Target: an elastic constant C33 of 243 GPa, within 10 GPa, among 13 crystals of three elements. Each candidate is calculated with PET-OMAD-S in UPET, one after the other.

The following table lists the mean nearest-neighbour distance for each candidate, taken from earlier calculations.

```
candidate	structure	mean nearest-neighbour distance (Å)
Al2SbP	P-4m2	2.469
KCuTe	P6_3/mmc	2.886
Al2CuPt	P-6m2	2.582
VWN2	P-6m2	2.108
GePbC2	P-4m2	2.075
InBP2	P3m1	2.121
Cd7Se2S5	I-4m2	2.543
SiSn3Pb6	R3m	2.847
BeHgS2	P6_3mc	2.190
Mg2HgS3	P3m1	2.461
Hg5Se2S3	I-4m2	2.579
W2MoO9	P-3m1	1.899
LaCdGe	P6_3mc	2.815
```

Among crystals of three elements, a larger mean nearest-neighbour distance mostly goes with a lower elastic constant C33, according to earlier results. This guides the choice of candidates.

Calculation of VWN2 comes first and gives 685 GPa. Since the value is above the target, a crystal with a larger mean nearest-neighbour distance is chosen next. This is KCuTe, at 2.886 Å, and it gives 34 GPa. Drawing a straight line through the last two results places the target near a mean nearest-neighbour distance of 2.636 Å. Next is Al2CuPt (2.582 Å), which gives 245 GPa. The value meets the target 243 GPa within the tolerance, so this crystal is the result of the search.